Which of 13 indium vacancies in crystals that contain arsenic has a defect formation energy of 2.1 eV, within 0.1 eV? To answer this, we run PET-OMat-S calculations in UPET, one candidate at a time.

The table below lists the maximum shift of a host atom for each candidate, taken from earlier calculations.

```
candidate    crystal structure                                                     defect  max. shift of a host atom (Å)
InPd5As                 P4/mmm                               In vacancy, cell of 27 atoms                          0.041
In4SbAsP2                 Amm2        In vacancy (next to 2 As and 2 P), cell of 31 atoms                          0.300
Al3InSb2As2               Pmm2                               In vacancy, cell of 31 atoms                          0.587
Ga2In2AsP3                 R3m                 In vacancy (next to 4 P), cell of 31 atoms                          0.218
AlIn3As3P                 P3m1                 In vacancy (site 1 of 3), cell of 31 atoms                          0.251
In4SbAs3                    Cm                 In vacancy (site 5 of 6), cell of 31 atoms                          0.573
In3SbAsP                    Cm  In vacancy (next to 2 As, 1 P and 1 Sb), cell of 35 atoms                          0.517
GaIn2As3                  P3m1                 In vacancy (site 2 of 2), cell of 23 atoms                          0.364
AlGa2InAs4               P-4m2                               In vacancy, cell of 63 atoms                          0.410
GaIn3As3P                 Pmm2                In vacancy (next to 4 As), cell of 31 atoms                          0.508
In2SbAs                   P3m1       In vacancy (next to 1 As and 3 Sb), cell of 35 atoms                          0.530
AlIn3AsP3                   Pm                 In vacancy (site 1 of 3), cell of 31 atoms                          0.304
ScGaInAs3                 P3m1                               In vacancy, cell of 23 atoms                          0.272
```

Earlier results show a trend for indium vacancies in crystals that contain arsenic. When their maximum shift of a host atom is larger, their defect formation energy is mostly lower, so I let this guide the choice.

We begin the search with the In vacancy in AlGa2InAs4. Its defect formation energy comes out as 2.3 eV.

With the result above the target, we turn to a larger maximum shift of a host atom. The candidate the In vacancy in GaIn3As3P has a maximum shift of a host atom of 0.508 Å and gives 2.9 eV.

With the In vacancy in GaIn3As3P, the result moves the wrong way, contrary to the rule of thumb. This shows that more than the maximum shift of a host atom matters, so we keep searching. To bring the result down, we look for a crystal with a larger maximum shift of a host atom. The In vacancy in Al3InSb2As2, at 0.587 Å, gives 2.2 eV.

The result falls within the tolerance, so this is the crystal the search is after.